## Finding, among crystals that contain aluminium, a crystal that meets a required effective electron mass

Among 10 crystals that contain aluminium, we look for one whose effective electron mass comes to 0.384 mₑ within 0.010 mₑ, calculating the effective electron mass with PBE in CP2K 2026.2 for one candidate after another. As a starting point, the following table lists the band gap for each candidate, as known from earlier calculations.

| candidate | structure | band gap (eV) |
|---|---|---|
| YSc2AlN4 | P2 | 0.67 |
| Y2ScAlN4 | R-3m | 0.30 |
| Al5In3As2P6 | C2 | 1.63 |
| Al3InO6 | R-3 | 3.50 |
| LuAlO3 | R3c | 5.06 |
| Al3GaSb4 | P3m1 | 0.38 |
| Al3In2Sb2P3 | Cm | 0.78 |
| ScAlGaInSe6 | Cm | 0.58 |
| ScAl4GaN6 | Cm | 3.37 |
| Al2GaSb3 | I-4m2 | 0.59 |

In earlier results for crystals that contain aluminium, the band gap and the effective electron mass have mostly risen together, so that a larger band gap points to a larger effective electron mass. This serves as a guide for the search.

A first calculation, for ScAl4GaN6, gives 0.317 mₑ. The value is below the target, and the next candidate is therefore Al3InO6, whose band gap of 3.50 eV is larger. Its result is 0.348 mₑ. Since the result falls short of the target, we turn to a larger band gap and take LuAlO3, with 5.06 eV, which gives 0.378 mₑ. With this value inside the tolerance, the crystal in question has been found.